Search over pressure for a set lattice parameter c of CaMn2Sb2 (P-3m1)

The question is which pressure brings the lattice parameter c of CaMn2Sb2 (P-3m1) to 7.161 Å, within 0.010 Å. Calculations with r2SCAN in the unnamed code answer it. The available settings are 0, 2, 4 and 6 GPa. No others can be run.

Starting at 0 GPa yields 7.448 Å. The value so far is too high. It is known that pressure usually shortens the lattice parameters. This points to 4 GPa. The run there gave 7.246 Å. Fitting a straight line to the last two points puts the target at about 5.7 GPa. The run at 6 GPa, the nearest option, gives 7.165 Å. This meets the target of 7.161 Å within the tolerance. The search stops after three runs.